The question here is the pressure at which the lattice parameter a of LiAgSb2F12 (R-3m) comes to 5.43 Å, within 0.02 Å. It is answered by calculations with PET-MAD-S 1.6 in UPET. Calculations can be done at 0, 2.5, 5, 7.5 and 10 GPa and at no other setting.

At 0 GPa, the first run gives 5.61 Å. It is known that pressure usually shortens the lattice parameters. With the current value too high, the search continues at 5 GPa, which yields 5.33 Å. A linear estimate from the last two runs puts the target at about 3.2 GPa. The nearest available setting, 2.5 GPa, gives 5.44 Å. The result lies close enough to 5.43 Å, so the search stops after three runs.